Search over thickness of a film with (110) faces for a given band gap of MgZnTe2 (I-42d)

For MgZnTe2 (I-42d), the thickness of a film with (110) faces is varied until the band gap is within 0.009 eV of 1.867 eV. The runs use PBEsol+D3(BJ) in GPAW 26.7.0. The crystal structures were relaxed with HSE06 before these calculations. The available settings are limited to 6.7, 11.1, 15.5 and 20 Å.

The search begins at 15.5 Å, which gives 1.926 eV. The value is too high. A single run gives no direction, so a second run follows at 6.7 Å, giving 2.038 eV. Since the last step moved the value away from the target, the next setting is 20 Å, on the opposite side. The result is 1.862 eV. This meets the target: at 20 Å, the result is 1.862 eV, after three runs in total.